For Cu2AuAsS4 (P-42m), the share of S replaced by Se is varied until the density is 5.683 g/cm³ within 0.040 g/cm³. All runs use PBE in VASP. Runs are possible only at the following settings: 0, 25, 50, 75 and 100 %.

The first run, at 75 %, gives 6.101 g/cm³.

The result lies above the target, and a single run gives no direction. The run at 100 % gives 6.266 g/cm³.

Taking the last two runs as a straight line, the target falls at about 12 %. The closest setting available, 0 %, yields 5.422 g/cm³.

A straight line through the last two runs reaches the target at about 31 %. The nearest available setting, 25 %, gives 5.690 g/cm³.

This is within the tolerance. The search is complete after four runs.

All runs described above are listed below in the order in which they were made.

```
share replaced (%)  density (g/cm³)
75                            6.101
100                           6.266
0                             5.422
25                            5.690
```